The question was which of 10 films that contain niobium reaches a density of states near the Fermi level of 0.68 states/eV per atom within 0.04 states/eV per atom, and we answered it by calculating one candidate at a time with PBE in the unnamed code.

The table below lists the mean nearest-neighbour distance of each candidate, as known from earlier calculations.

```
candidate         crystal structure                     film  mean nearest-neighbour distance (Å)
NbWMo2(010)                    Cmm2                    6.8 Å                                 2.72
Nb3Co8(100)                    C2/m                   12.0 Å                                 2.49
NbMo2CN2(11-20)                P3m1                    4.4 Å                                 2.07
NbC(001)                  rock salt                    4.5 Å                                 2.14
Ti5Nb(010)                       Cm                    7.1 Å                                 2.74
TaNbRu2(110)                 P4/mmm                    8.7 Å                                 2.65
TaNbCN(11-20)                   R3m                    9.5 Å                                 2.11
TiNbMo2(010)                   Imm2                    4.5 Å                                 2.58
HfNb2VC4(11-20)                 R3m                    6.3 Å                                 2.07
NbMo3Si2Ge2(100)                  –  10 Å, Nb at the surface                                 2.53
```

Earlier results for films that contain niobium show that those with a larger mean nearest-neighbour distance mostly have a higher density of states near the Fermi level, which guides the choice among these candidates.

A first calculation for TiNbMo2(010) yields a density of states near the Fermi level of 1.38 states/eV per atom.

The result exceeds the target, so the next choice was NbMo2CN2(11-20), with its smaller mean nearest-neighbour distance of 2.07 Å. It gives 0.69 states/eV per atom.

This is within the tolerance, so the crystal sought has been found after two runs.